**Finding a target band gap among crystals that contain gallium**

The task: find, among 14 crystals that contain gallium, one with a band gap of 0.83 eV, to within 0.10 eV. Each candidate is calculated separately with WC in Quantum ESPRESSO. The atomic positions and cells were first relaxed with PBEsol. The mean atomic mass is already known for each candidate. The table lists it.

| candidate | structure | mean atomic mass (u) |
|---|---|---|
| GaIn3Sb3P | Pm | 101.3 |
| GaS | Pnnm | 50.9 |
| MgZnGa4O8 | F-43m | 35.5 |
| Al5GaN6 | P3m1 | 24.1 |
| GaCuO2 | P3m1 | 41.3 |
| Sc5GaN6 | P-3m1 | 31.5 |
| Sc2GaInO6 | P-3m1 | 37.0 |
| YGa4InN6 | P3m1 | 47.2 |
| AlGa2SbAs2 | I-4m2 | 73.0 |
| GaIn3Sb2As2 | Fmm2 | 100.9 |
| LiGa4Fe6 | R-3m | 56.4 |
| NaGa2AgSe4 | I-4 | 73.3 |
| Ga3InN4 | P-4m2 | 47.5 |
| KGaGeO4 | P6_3 | 35.1 |

Earlier results for crystals that contain gallium show that a higher mean atomic mass mostly goes with a smaller band gap. This guides the choice.

The first candidate is MgZnGa4O8. Its band gap comes out at 2.77 eV.

This is too high. So the next crystal should have a higher mean atomic mass. We take NaGa2AgSe4, with mean atomic mass 73.3 u. It gives 0.86 eV.

So the search ends with this crystal, close enough to 0.83 eV.